The task is to find which of 12 crystals that contain germanium reaches a minimum direct gap of 0.5 eV ±0.1 eV. Candidates are run one by one with LAK in VASP. Geometries come from an earlier relaxation with PBE. Candidates and their known mean atomic mass:

| candidate | structure | mean atomic mass (u) |
|---|---|---|
| Si4Ge5Sn | R3m | 59.4 |
| Si2Ge3SnN8 | Pm | 36.1 |
| TiGe2SnO6 | Amm2 | 40.8 |
| Si3Ge4Sn | Amm2 | 61.7 |
| Ge2SnN4 | R3m | 45.7 |
| MgGeN2 | Pna2_1 | 31.2 |
| SiGe3S8 | C2 | 41.9 |
| Si3Ge | R-3m | 39.2 |
| CaGaGeH | P3m1 | 45.9 |
| Rb2Ge2I3Cl3 | Pmmm | 80.3 |
| ZrHfGe2O8 | I-4 | 45.2 |
| TiSi2GeN4O2 | P1 | 26.5 |

Going by past results for crystals that contain germanium, those with a higher mean atomic mass mostly show a smaller minimum direct gap, and the candidate is chosen accordingly.

I started with TiGe2SnO6. Its minimum direct gap comes out as 2.6 eV.

Since the value is too high, the next candidate is Si3Ge4Sn, whose mean atomic mass is higher (61.7 u). Result: 0.5 eV.

That is the one, so no further candidates need to be checked.